To find which of 14 crystals that contain molybdenum reaches a mean nearest-neighbour distance of 2.49 Å within 0.03 Å, the candidates are calculated one by one with PBE in CP2K 2026.2.

Already known for all candidates, the mean atomic mass is collected in the table below.

| candidate | mean atomic mass (u) |
|---|---|
| TaMo (CsCl type) | 138 |
| ZrHfMoN3 (Imm2) | 68 |
| W3Mo2 (Fmmm) | 149 |
| NbMoCN (Pm) | 54 |
| W3MoSe12 (P4/mmm) | 100 |
| MoSiC2 (R3m) | 37 |
| Nb2MoCN2 (P3m1) | 54 |
| HfMoSi (P3m1) | 101 |
| Ti2MoN3 (I4/mmm) | 39 |
| CaMoO4 (I4_1/a) | 33 |
| MoSiGe (Cm) | 66 |
| TiMoSe4 (Imma) | 77 |
| W3Mo2Si10 (C2/m) | 68 |
| VMoSi3Ge (Amm2) | 51 |

Among crystals that contain molybdenum, a higher mean atomic mass has mostly gone with a larger mean nearest-neighbour distance in earlier results, and the choice of candidates follows this.

Starting with W3Mo2, the calculation gives 2.75 Å.

The result is too high, so the next candidate should have a lower mean atomic mass: HfMoSi, at 101 u, which gives 2.54 Å.

A straight line through the last two results puts the target at a mean atomic mass of about 90 u. Of the candidates left, W3MoSe12 comes nearest at 100 u, and it gives 2.47 Å.

Since the result is close enough to the target of 2.49 Å, this is the crystal sought, found after three runs.